We want to find the strain along [0001] under uniaxial stress at which Zn4Hg4SeS7 (P3m1) has a density of 5.97 g/cm³, with a tolerance of 0.01 g/cm³. To do this, we run PBE calculations in VASP 6.6.1 at several settings. Keep in mind that the search is limited to the settings -4.5, -3, -1.5 and 0 %, because runs can only be carried out at these.

To start, we try 0 %, which gives 5.93 g/cm³. The result so far is too low. Since stretching a crystal usually lowers its density, the next setting should lie on the side that corrects this, so we ran -3 %, which gave 6.00 g/cm³.

From a linear estimate based on the last two runs, about -1.7 % should reach the target. The closest setting available is -1.5 %, giving 5.97 g/cm³. That is close enough to the target of 5.97 g/cm³, and no further runs were needed. In total the search took three runs.